We want to find, among 12 films with (010) faces that contain tungsten, one with a surface energy of 3.436 J/m² give or take 0.090 J/m². Each candidate is calculated in turn using the unnamed code with r2SCAN. From earlier calculations, the mean nearest-neighbour distance of every candidate is already known:

| candidate | crystal structure | film | mean nearest-neighbour distance (Å) |
|---|---|---|---|
| TiW7(010) | Cmmm | 11.2 Å | 2.6966 |
| W2C(010) | Pbcn | 6.0 Å | 2.0767 |
| TiWO4(010) | Cmmm | 3.4 Å | 1.9205 |
| WMo(010) | Cmmm | 13.5 Å | 2.6834 |
| VW3(010) | Cmmm | 11.1 Å | 2.6538 |
| NbWO4(010) | Cmmm | 14.1 Å | 1.9605 |
| YWO4(010) | Cmmm | 3.4 Å | 2.0294 |
| W2MoSi5Ge(010) | Cm | 9.1 Å | 2.5264 |
| W2Si3Ge(010) | Amm2 | 11.5 Å | 2.5412 |
| TaW(010) | Cmmm | 11.6 Å | 2.7450 |
| WP2(010) | C2/m | 7.9 Å | 2.3843 |
| ScWO4(010) | Cmmm | 10.4 Å | 1.9653 |

For films with (010) faces that contain tungsten, earlier calculations suggest that mean nearest-neighbour distance and surface energy tend to rise together. The choice of the next candidate follows this trend.

1. We start with TiWO4(010), which gives 1.210 J/m².
2. Below target. Going to a larger mean nearest-neighbour distance, we calculate VW3(010) (2.6538 Å) and get 3.443 J/m².

The result lies within the tolerance, which makes this crystal the answer.